### Finding the strain along [001] under uniaxial stress that gives Si3Ge3Sn2 (Cm) a wanted volume per atom

Here we search for the strain along [001] under uniaxial stress that gives Si3Ge3Sn2 (Cm) a volume per atom of 24.735 Å³, within 0.010 Å³, using MACE-MPA-0 in MACE. Only the settings -0.8, 0, +0.8 and +1.6 % are available for runs.

The search begins at 0 %, which gives 24.816 Å³.
So far the result is too high. We know that stretching a crystal usually gives it more volume, so we move to −0.8 % and get 24.741 Å³.
That is close enough to the target of 24.735 Å³, and we are done after two runs.